The task is to find the biaxial strain in the (001) plane at which BaSrZn2S2O2 (Amm2) has a mean nearest-neighbour distance of 2.2378 Å, to within 0.0010 Å. I use PBEsol in the unnamed plane-wave code for the runs. The workflow only runs at a fixed set of settings, so I can choose among -2.25, -1.5, -0.75 and 0 % and no other values.

I start at 0 %, which gives 2.2460 Å.

So far the result has been too high. Stretching a crystal usually moves its atoms apart, which is why I chose −1.5 % for the next run. The result was 2.2353 Å.

I choose −0.75 %, between −1.5 % and 0 %, because the target lies between their results. This gives 2.2406 Å.

Neither −1.5 % nor −0.75 % is close enough, although the target of 2.2378 Å lies between their results and no setting sits between them. The better of the two is −1.5 % at 2.2353 Å. Drawing a straight line between the two results, I estimate about −1.15 %.